The aim is to find the pressure at which NiPtSi2 (Pmn2_1) has a density of 9.882 g/cm³ (tolerance 0.030 g/cm³). Calculations were run with PET-OMat-S in UPET 0.3.1. The available settings are limited to 0, 3, 6, 9 and 12 GPa.

At 0 GPa, the starting point, the result is 9.307 g/cm³. It is known that pressure raises the density. As the value at this point was too low, 3 GPa was chosen next and returned 9.466 g/cm³. From a linear estimate the target should lie at roughly 10.8 GPa. The run is made at 12 GPa, the closest available setting, and returns 9.892 g/cm³. The value is accepted, being within the tolerance, and the search ends.